The question here is which of 14 films that contain carbon has an electron affinity of 3.846 eV, within 0.100 eV. The electron affinity was calculated with PBEsol in Quantum ESPRESSO, for one candidate at a time. For each candidate, the band gap is already known from earlier calculations, as listed below.

```
candidate       crystal structure                     film  band gap (eV)
VAlC2(11-20)               P6_3mc                    8.2 Å          0.427
MgC2(001)                  I4/mmm                    8.4 Å          2.317
CaMgC2N4(010)                C2/m                    6.9 Å          3.304
CaC2(010)                    C2/c                    4.1 Å          3.296
KCaCO3F(11-20)                  –    8 Å, O at the surface          3.982
ZnSiCS(11-20)                 R3m                    6.6 Å          1.121
Si2GeC(100)                Pmn2_1                   10.1 Å          0.281
SnGeSiC(11-20)               P3m1                    7.4 Å          0.271
SiGePbC(11-20)                R3m                    3.8 Å          0.814
GeSiC2(11-20)                 R3m          9.5 Å, H-capped          2.040
KNaPtC2(11-20)                  –  10 Å, Na at the surface          0.278
Si3Ge3SnC(010)                 Cm                    7.7 Å          0.000
RbKPtC2(11-20)                  –  10 Å, Rb at the surface          0.721
SnC(11-20)                   P3m1                    3.5 Å          0.199
```

For films that contain carbon, earlier results indicate that the electron affinity is mostly smaller where the band gap is larger. The choice of candidates follows this trend.

For the first candidate, CaC2(010), the calculation yields an electron affinity of 2.568 eV. This is too low, so the next candidate should have a smaller band gap. We chose GeSiC2(11-20), with a band gap of 2.040 eV, which gives 2.727 eV. Too low a value calls for a smaller band gap. The next candidate is RbKPtC2(11-20), at 0.721 eV, and it gives 1.360 eV. The result for RbKPtC2(11-20) moved away from the target, against the rule of thumb, so the band gap is not all that matters here. The search continues nonetheless. Since the result is too low, we moved to a smaller band gap and calculated Si3Ge3SnC(010) (0.000 eV), obtaining 4.732 eV. From the last two results, a straight line suggests a band gap of about 0.189 eV. The nearest candidate still available is SnC(11-20), with 0.199 eV, and its result is 3.880 eV. This crystal satisfies the target of 3.846 eV, which ends the search.